The task is to find a crystal with a band gap of 0.362 eV, within 0.070 eV. There are 13 crystals of space group P3m1 that contain selenium to choose from. We calculate them one by one with LDA in GPAW 26.7.0. The structures used here come from an earlier relaxation with r2SCAN.

The known values of the mean atomic mass are these:

| candidate | mean atomic mass (u) |
|---|---|
| ZnCd3Se2S2 | 78.08 |
| Cd4Te2SeS | 101.98 |
| MgCd2Te2Se | 97.22 |
| Mg3HgSe2S2 | 61.95 |
| MgCd2Se3 | 81.01 |
| MgHg2Se2S | 102.58 |
| Hg4Te2SeS | 146.07 |
| Zn4Te2SeS | 78.47 |
| Mg3Zn3SeS5 | 42.36 |
| PdTeSe | 104.33 |
| MgBeSe2 | 47.81 |
| MgZn2Se3 | 65.33 |
| GeSn2Te2Se | 107.37 |

Earlier results for crystals of space group P3m1 that contain selenium show a pattern. Those with a higher mean atomic mass mostly have a smaller band gap. We use this to choose the next candidate.

First we calculate MgCd2Te2Se. Its band gap is 0.638 eV.

The value is above the target. Next comes GeSn2Te2Se, whose mean atomic mass is higher at 107.37 u. The result is 0.400 eV.

So this is the crystal we were looking for.